# Locating a crystal with a set shear modulus among crystals that contain titanium

Among 14 crystals that contain titanium, a shear modulus of 90 GPa, within 3 GPa, is sought. Each candidate is calculated in turn with PET-OMat-S in UPET.

For each candidate, the formation energy from earlier calculations is:

```
candidate,structure,formation energy (eV/atom)
LaTiGa4,P6/mmm,-0.45
Ti4Ni2WMoSi8,Cm,-0.43
TiTaSiGe,Pmmm,-0.32
TiSnP2N6,Imm2,-0.44
Ti5SnN6,C2/m,-1.21
Ti2PtSi2,P4/mbm,-0.90
Ti3Mo5,Im-3m,-0.07
TiTaAlRu,P4mm,-0.33
TiNiSi,P-62m,-0.79
Ti3MoCN,Imm2,-0.83
Ti2PtIrSi4,Pm,-0.51
Ti2Ta,cubic Laves,0.19
TiTaAlMo,F-43m,-0.22
TiAl2Ag,I-4m2,-0.17
```

Within crystals that contain titanium, earlier results show formation energy and shear modulus mostly moving in opposite directions, a higher formation energy with a lower shear modulus. This guides the search.

The search starts with TiAl2Ag, which gives 38 GPa.

The value lies below the target, so Ti3MoCN is chosen for its lower formation energy, -0.83 eV/atom. It yields 69 GPa.

The value falls short of the target, so the next candidate has a lower formation energy. Ti5SnN6, at -1.21 eV/atom, gives 107 GPa.

Drawing a straight line through the two most recent results points to a formation energy of roughly -1.04 eV/atom. Among the candidates left, Ti2PtSi2 lies closest, at -0.90 eV/atom, and its calculation returned 90 GPa.

That is close enough to the target, and this crystal is the one looked for.